This search looks for a crystal with a Young's modulus of 61.5 GPa, within 5.0 GPa, among 11 crystals that contain gallium. Each candidate is calculated separately with SevenNet-l3i5 as implemented in SevenNet.

For each candidate, the formation energy from earlier calculations is given in the following table.

| candidate | formation energy (eV/atom) |
|---|---|
| AlGa2BAs2N2 (Pm) | −0.19 |
| MgScGa3CdO8 (R3m) | −2.15 |
| LaGaAu2O4 (C2/m) | −1.56 |
| GaInAsN (Pm) | −0.01 |
| Lu3GaO6 (R3) | −3.16 |
| Al2Ga3AsP4 (Imm2) | −0.50 |
| Ga2CdGeN4 (I-4) | −0.19 |
| Li2GaInO4 (C222_1) | −1.85 |
| AlGaO3 (R3c) | −2.41 |
| Al3Ga3SbAs5 (P3m1) | −0.36 |
| YScGaN3 (Cm) | −1.17 |

Earlier results for crystals that contain gallium show that those with a higher formation energy mostly have a lower Young's modulus. This guides the choice of candidates. For the first candidate, MgScGa3CdO8, the Young's modulus comes out as 146.9 GPa. This is above the target, so a crystal with a higher formation energy is taken next: Al2Ga3AsP4, with a formation energy of −0.50 eV/atom. It gives 99.5 GPa. As the result lies above the target, GaInAsN is chosen next for its higher formation energy of −0.01 eV/atom. It yields 61.2 GPa. This meets the target within the tolerance, and the crystal sought is thus identified.